# Identifying a crystal among crystals of space group Cmmm with a required density

This brief records a search among 11 crystals of space group Cmmm for a density of 4.8 g/cm³ (tolerance 0.2 g/cm³). Each candidate is calculated in turn with MACE at the MACE-MPA-0 level.

For all candidates, the mean atomic mass is available in advance, as follows.

```
candidate,mean atomic mass (u)
Fe3Co2NiSn6,88.03
LaCoNi4,72.10
Ru3WO8,51.25
Ba2SrHf3O9,69.45
NbMo,94.43
HfCrN,81.50
MgNb2O6,34.01
NbWSe4,98.77
TiNbSe4,76.11
SrZr2PbO6,57.33
ScGa2InN4,44.41
```

Previous calculations on crystals of space group Cmmm show that a higher density is mostly found together with a higher mean atomic mass. The next candidate is chosen with this in mind. The first candidate is NbMo, with a density of 9.3 g/cm³. The result is too high, so a crystal with a lower mean atomic mass is taken next: ScGa2InN4, with a mean atomic mass of 44.41 u. It gives 6.6 g/cm³. The last value being too high, MgNb2O6 follows, with a lower mean atomic mass of 34.01 u. It returns 4.7 g/cm³. The search concludes with MgNb2O6, which gives 4.7 g/cm³. In all, three runs were made.